The task is to find the biaxial strain in the (001) plane that brings the in-plane stress of ZnCd3S4 (P-43m) to -0.29 GPa, within 0.06 GPa, with PBEsol calculations in the unnamed code. Runs could be performed at -1, -0.5, +0.5 and +1 % and at no other settings.

The search starts at +0.5 %, which gives 0.28 GPa. The value so far is too high. Since more stretching needs more tensile stress, the next setting is -1 %, which gives -0.59 GPa.

A straight line through the last two runs reaches the target at about -0.48 %. The nearest available setting, -0.5 %, gives -0.29 GPa. This falls within the tolerance, which concludes the search.